## A search over biaxial strain in the (001) plane for a target density of ReW3 (P2/m)

The question here is which biaxial strain in the (001) plane gives ReW3 (P2/m) a density of 19.430 g/cm³, within 0.030 g/cm³. We calculate the density with PBEsol, using the unnamed plane-wave code. Only the settings -1, 0, +1 and +2 % are open to us for calculations.

We begin with a run at +1 %, which gives 19.641 g/cm³.

The current value is too high, and stretching a crystal usually lowers its density. The next setting is therefore +2 %. It returns 19.414 g/cm³.

This meets the target of 19.430 g/cm³ within the tolerance, and the search finishes after two runs.

An interpolation between the runs gives about +1.93 % as the setting for exactly 19.430 g/cm³.